## Which of the crystals of space group P3m1 has the elastic constant C33 we want?

Our task is to find, among 9 crystals of space group P3m1, a crystal whose elastic constant C33 is 184.8 GPa, within 8.0 GPa. We use PET-OMat-S in UPET and calculate one candidate after another.

The table below lists the volume per atom for each candidate, taken from earlier calculations.

```
candidate	volume per atom (Å³)
Cd3HgSeS3	27.285
Al5GaSb3As3	26.884
TiGeSnC	19.032
Si5C	16.845
ZnCd2SeS2	25.307
MgCd5Te4Se2	33.831
TiAlIr	15.327
MgZn2Cd3S6	23.609
Co4NiRh	11.557
```

For crystals of space group P3m1, a larger volume per atom mostly goes with a lower elastic constant C33, as earlier results show. That helps us decide which candidate to try. For Si5C, the first one we try, the elastic constant C33 is 246.7 GPa. We are above the target, which points to a larger volume per atom. The next candidate is MgZn2Cd3S6, with a volume per atom of 23.609 Å³, and it gives 104.1 GPa. With a straight line through the last two results, the target should be at a volume per atom of about 19.781 Å³. Nearest to that among the rest is TiGeSnC, at 19.032 Å³, which gives 187.6 GPa. This crystal matches the target of 184.8 GPa, so we are done after three runs.